Solution: a crystal among crystals of space group P-3m1 with a set effective electron mass

Problem: find a crystal among 8 crystals of space group P-3m1 with an effective electron mass of 0.159 mₑ, within 0.010 mₑ. Method: calculate the effective electron mass with r2SCAN+rVV10 in VASP, candidate by candidate. The crystal structures were relaxed beforehand with PBEsol. The band gap of the candidates, from earlier calculations, is as follows.

| candidate | band gap (eV) |
|---|---|
| SrNb2Pb3O9 | 2.986 |
| LuGa2BiO6 | 2.046 |
| ScAl3O6 | 4.780 |
| ScIn3O6 | 1.675 |
| LuGa2InO6 | 2.507 |
| LiSbTe2 | 0.835 |
| ScGa3O6 | 2.992 |
| K2BaS2 | 3.144 |

In crystals of space group P-3m1, as earlier results show, the effective electron mass is mostly larger where the band gap is larger. This points to which candidate to take.

The first candidate is K2BaS2, with an effective electron mass of 0.357 mₑ. Too high. A smaller band gap should help, so the next candidate is LuGa2InO6, with a band gap of 2.507 eV. It gives 0.301 mₑ. The linear estimate from the last two results is a band gap of about 0.892 eV. Of the crystals left, LiSbTe2, at 0.835 eV, is nearest, and it gives 0.152 mₑ. The search is therefore complete after three runs, and this crystal is the answer.